**Screening of crystals that contain selenium for a given band gap**

Calculations with PBEsol in the unnamed code are made for one candidate at a time to find which of 9 crystals that contain selenium has a band gap of 0.16 eV to within 0.04 eV. The known mean atomic mass of each candidate is listed below.

| candidate | structure | mean atomic mass (u) |
|---|---|---|
| GeSnSeS | R3m | 75.59 |
| Zn2CdHgSeS3 | Pm | 77.36 |
| RuTeSe | P2_13 | 102.55 |
| YCu3Se3 | R-3 | 73.78 |
| TiSnSe | P3m1 | 81.85 |
| Zn4SeS3 | P-43m | 54.58 |
| Al2CuAsSe2 | I-4m2 | 58.40 |
| Cd5HgTe4Se2 | P3m1 | 119.25 |
| LiAlFe4Se8 | F-43m | 63.51 |

Earlier results for crystals that contain selenium show that those with a higher mean atomic mass mostly have a smaller band gap. This guides the choice of candidates. The first candidate is Zn4SeS3. Its band gap comes out as 1.79 eV. Above target. The next candidate, RuTeSe, has a higher mean atomic mass of 102.55 u and returns 0.20 eV. The search ends here with this crystal. Total: two runs.